Task: find the pressure at which the density of GaN (wurtzite) reached 6.21 g/cm³, within 0.01 g/cm³. Calculations were run with PET-OMat-S in UPET 0.3.1. Runs were possible only at 0, 3, 6 and 9 GPa.

Started at 0 GPa. Result: 5.91 g/cm³.

The value so far was too low. Since pressure raises the density, the next run used 3 GPa, on the side this pointed to, and gave 6.02 g/cm³.

Fitting a straight line to the last two runs gave about 8.2 GPa. The closest setting on hand, 9 GPa, was run next and gave 6.21 g/cm³.

This result was close enough to the target of 6.21 g/cm³, within the tolerance, and the search was finished.

Each run described above is listed here in the order it was done.

| pressure (GPa) | density (g/cm³) |
|---|---|
| 0 | 5.91 |
| 3 | 6.02 |
| 9 | 6.21 |